Which of 14 crystals that contain indium had a mean nearest-neighbour distance of 2.848 Å, within 0.030 Å? We calculated one candidate after another with optB88-vdW in SIESTA.

The table gives the mean atomic mass of each candidate, known in advance.

<table>
<tr><th>candidate</th><th>mean atomic mass (u)</th></tr>
<tr><td>In2CO (P3m1)</td><td>64.4</td></tr>
<tr><td>GaInS2 (P-6m2)</td><td>62.2</td></tr>
<tr><td>Mg2InAgSe4 (I-42m)</td><td>73.4</td></tr>
<tr><td>Ga2In2As3P (R3m)</td><td>78.1</td></tr>
<tr><td>AlIn3N4 (P-43m)</td><td>53.4</td></tr>
<tr><td>In5Ag4Au3 (Cm)</td><td>133.0</td></tr>
<tr><td>In2SbP (P3m1)</td><td>95.6</td></tr>
<tr><td>InCu7O4 (C2/m)</td><td>52.0</td></tr>
<tr><td>AlInO3 (R32)</td><td>38.0</td></tr>
<tr><td>InAg2 (P6_3/mmc)</td><td>110.2</td></tr>
<tr><td>InN (wurtzite)</td><td>64.4</td></tr>
<tr><td>AlIn5Sb2As4 (Pmm2)</td><td>95.4</td></tr>
<tr><td>In2AgAsTe2 (I-4m2)</td><td>111.3</td></tr>
<tr><td>GaInSb2 (P-4m2)</td><td>107.0</td></tr>
</table>

The choice was guided by earlier results for crystals that contain indium: a higher mean atomic mass mostly went with a larger mean nearest-neighbour distance. The mean nearest-neighbour distance of In2CO, the first candidate, was 2.227 Å. To bring the value up, we picked In2AgAsTe2, with a higher mean atomic mass of 111.3 u, and obtained 2.748 Å. Too low: the next choice was In5Ag4Au3, whose mean atomic mass was higher at 133.0 u. The result was 2.847 Å. This was the crystal being looked for, and the search ended there.